Pressure needed for a given volume per atom in Ge2Sb2Te3SeS (Cm)

At what pressure is the volume per atom of Ge2Sb2Te3SeS (Cm) equal to 25.109 Å³, within 0.300 Å³? r2SCAN calculations in VASP give the answer. The search is limited to 0, 2, 4 and 8 GPa, as runs at other settings are not possible.

Starting at 0 GPa gives 30.154 Å³.
The value so far is too high. Since pressure lowers the volume per atom, the next setting is 2 GPa. It gives 28.037 Å³.
A straight line through the last two runs reaches the target at about 4.8 GPa. The nearest available setting is 4 GPa, which gives 26.764 Å³.
By a straight line through the last two points, the target lies at about 6.6 GPa. 8 GPa is the nearest setting and gives 25.001 Å³.
Close enough to the target. Search finished after four runs.